I want to find, among 10 crystals that contain aluminium, one with a formation energy of −0.740 eV/atom, within 0.090 eV/atom. I compute the candidates one after another with MACE-MPA-0+D3(BJ) in MACE.

Before starting, I collect the known volume per atom of each candidate from earlier calculations in a table.

| candidate | structure | volume per atom (Å³) |
|---|---|---|
| Al2SeS | P3m1 | 23.43 |
| Al2GaInO6 | R3 | 9.78 |
| Li2AlGaO4 | Pc | 10.57 |
| Al2In3As5 | Cm | 26.03 |
| ScAlIn2O6 | R3 | 11.45 |
| AlInSeS | Pm | 25.67 |
| AlIn3Bi4 | P3m1 | 36.29 |
| Li3Al2GaS6 | C2 | 19.10 |
| Sc3Al2N5 | Immm | 10.15 |
| Al3InHg2Te8 | C2 | 32.98 |

Earlier results for crystals that contain aluminium show that those with a larger volume per atom mostly have a higher formation energy. I use this to guide the choice of the next candidate.

I begin with AlInSeS and obtain a formation energy of −0.637 eV/atom.

Since the result exceeds the target, I choose Al2SeS, with a smaller volume per atom of 23.43 Å³. It yields −0.766 eV/atom.

This crystal is the one I was looking for, so the search ends here.